### Screening crystals of space group Cm for a given band gap

Which of 11 crystals of space group Cm has a band gap of 0.310 eV, within 0.060 eV? We answer this by calculating the band gap of one candidate after another with r2SCAN in GPAW. The geometries entering these calculations had been relaxed with PBEsol. For each candidate, the mean atomic mass is available in advance, as listed below.

```json
[
  {"candidate": "Nb3W3C5", "mean atomic mass (u)": 80.9},
  {"candidate": "Al2InAs2P", "mean atomic mass (u)": 58.3},
  {"candidate": "Al2In3As3P2", "mean atomic mass (u)": 68.5},
  {"candidate": "ScZnAu6", "mean atomic mass (u)": 161.5},
  {"candidate": "VW3Si6Ge2", "mean atomic mass (u)": 76.4},
  {"candidate": "Mn2TeS", "mean atomic mass (u)": 67.4},
  {"candidate": "Ta2MoSi5Ge", "mean atomic mass (u)": 74.5},
  {"candidate": "Al3InSbAs3", "mean atomic mass (u)": 67.8},
  {"candidate": "Al4Ga2As5P", "mean atomic mass (u)": 54.4},
  {"candidate": "GaInN2", "mean atomic mass (u)": 53.1},
  {"candidate": "GeSnTe2", "mean atomic mass (u)": 111.6}
]
```

Among crystals of space group Cm, a higher mean atomic mass mostly goes with a smaller band gap, according to earlier results. The search uses this trend. The first candidate is Al2In3As3P2, with a calculated band gap of 1.023 eV. Being above the target, the result calls for a higher mean atomic mass. The next candidate, GeSnTe2 at 111.6 u, gives 0.302 eV. This crystal meets the target, and no further candidates are examined.